Which of these 15 crystals that contain germanium has a band gap of 2.231 eV, within 0.100 eV? I answered this with WC calculations in SIESTA 5.4.2, one candidate after another. The crystal structures were relaxed beforehand with PBE, not with the method used here. I already have the mean atomic mass for all candidates, as follows.

```
candidate              mean atomic mass (u)
CoPtSiGe (Pm)                         88.68
CaMgGe (half-Heusler)                 45.67
SiGe5N8 (Pm)                          35.95
Pd2SiGe (Pmm2)                        78.39
VWSi2Ge2 (Cmmm)                       72.70
Ge2SiN4 (I-42d)                       32.77
Si2GeO6 (C2/c)                        24.98
Si4Ge2SnC3 (R3m)                      41.23
Si2GeSnO8 (P2/m)                      31.29
CoPdSiGe (Pm)                         66.52
WSiGe (I4mm)                          94.85
CoNiSiGe (Pm)                         54.59
Si9Ge3N16 (P1)                        24.81
Zn2Ga2CdGeO8 (Cm)                     41.66
LuNbSiGeO8 (I-4m2)                    41.38
```

In earlier results for crystals that contain germanium, the mean atomic mass and the band gap mostly move in opposite directions, with a higher mean atomic mass usually meaning a smaller band gap. This guides my choice.

1. My first calculation is for CoNiSiGe. The result is 0.000 eV.
2. Too low, so I move to a lower mean atomic mass and pick Si9Ge3N16 (24.81 u). The result is 3.801 eV.
3. The last two results define a straight line that reaches the target at a mean atomic mass of about 37.11 u. Of the candidates not yet calculated, SiGe5N8 (35.95 u) is closest, and its result is 2.241 eV.

That matches the target of 2.231 eV, so the search ends here after three runs.